Question: at which share of Cd replaced by Mg does the longitudinal speed of sound of CdTe (wurtzite) reach 3.695 km/s, within 0.020 km/s? Calculations with PBEsol in VASP are used to find out. Runs can be done only at 0, 25, 50, 75 and 100 %.

Run 1, at 25 %, yields 3.273 km/s. With the value below target, the next run goes to 50 % to see the trend. It gives 3.376 km/s. Right direction, too short a step. The next run at 75 % gives 3.512 km/s. The step helped but fell short. Next is 100 %, with 3.688 km/s. That is within the tolerance of the target, so the search stops here.